The runs below search for the strain along [0001] under uniaxial stress that gives Ga3InSeS3 (P3m1) a band gap of 0.88 eV, allowing 0.01 eV either way. They were done with PBE+D3(BJ) in VASP. Within this data set, results can only be looked up at -3, -2, -1 and 0 %.

The first run, at 0 %, gives 1.11 eV. The search started at one end of the available settings. That first value is too high, so the remaining candidates all lie on one side, and -1 % comes next. Its result is 1.03 eV. A straight line through the last two runs reaches the target at about -2.9 %. The nearest available setting is -3 %, which gives 0.87 eV. Since this falls within the tolerance, the search is complete.

The following table gives each of these runs in turn, in the same order as they were carried out.

```
strain (%)  band gap (eV)
0                    1.11
-1                   1.03
-3                   0.87
```